This search targets a density of states near the Fermi level of 0.322 states/eV per atom, within 0.004 states/eV per atom, for Hf2Ge (I4/mcm). The variable is the biaxial strain in the (100) plane, and r2SCAN calculations in VASP supply each value. Runs are available at -1.5, 0, +1.5 and +3 % and at no other settings.

At +3 %, the first calculation yields 0.391 states/eV per atom. With the first run at the edge of the range and its value too high, every remaining candidate lies on one side. The search turns to 0 % and obtains 0.322 states/eV per atom. This meets the target of 0.322 states/eV per atom within the tolerance, so no further runs are needed.